Locating a crystal with a given Debye temperature among crystals that contain phosphorus

Among 9 crystals that contain phosphorus, the one with a Debye temperature of 236 K, within 20 K, is sought. The Debye temperature is calculated for one candidate at a time, with GFN1-xTB in tblite.

Earlier work provides mean nearest-neighbour distance for each candidate, as listed in the following table.

| candidate | structure | mean nearest-neighbour distance (Å) |
|---|---|---|
| Al7InAs3P5 | Cm | 2.39 |
| In7AsP6 | Cm | 2.59 |
| B8SbAsP6 | Amm2 | 1.99 |
| B3AsP2 | Pmm2 | 1.99 |
| In4BiAsP2 | R3m | 2.65 |
| Al5Ga3As4P4 | Cm | 2.42 |
| Al3AsP2 | Cc | 2.39 |
| AlGaIn2P4 | Cm | 2.44 |
| Al6As3P2N | P31m | 2.22 |

Among crystals that contain phosphorus, a larger mean nearest-neighbour distance has mostly been found together with a lower Debye temperature. The choice of candidates is guided by this.

The first candidate is Al6As3P2N. Its Debye temperature comes out as 383 K.

The value is too high. The next candidate, Al7InAs3P5, has a larger mean nearest-neighbour distance (2.39 Å). For it, 369 K is obtained.

This is too high. So a crystal with a larger mean nearest-neighbour distance is taken next: In7AsP6, with 2.59 Å. It gives 247 K.

With this crystal, the search is complete after three runs.